Worked exercise: screening crystals of three elements for a given maximum zone-centre phonon frequency without LO shift

The exercise asked which of 13 crystals of three elements had a maximum zone-centre phonon frequency without LO shift of 409 cm⁻¹, within 20 cm⁻¹. The maximum zone-centre phonon frequency without LO shift was calculated with PET-OMAD-S in UPET 0.3.1, one candidate at a time. The known mean atomic mass of each candidate is given below.

```
candidate  structure  mean atomic mass (u)
ZnGeN2           R3m                    42
Mg5Ge3H       I4/mcm                    38
Mg2Sn2As3        R3m                    73
Ti3InC         Pm-3m                    54
ZrNb7N8         Cmmm                    53
Ti5Pt3Si8         Pm                    66
Ru2SiGe         P2_1                    76
CaLi10Cd      P6/mmm                    18
Zr3Zn4W3        Amm2                   109
TiPdSi2       Pmn2_1                    53
TaSbO5          Cmmm                    55
Zr3HfSi4        Pmmm                    71
Zn2TeS          P3m1                    73
```

For crystals of three elements, earlier results indicated that a higher mean atomic mass mostly went with a lower maximum zone-centre phonon frequency without LO shift. We used this to choose among the candidates.

The first candidate was Ti3InC, whose maximum zone-centre phonon frequency without LO shift came out as 653 cm⁻¹. The last value exceeded the target, so Ru2SiGe, with its higher mean atomic mass of 76 u, was calculated next, giving 418 cm⁻¹. The value was close enough to 409 cm⁻¹, and the search stopped with this crystal.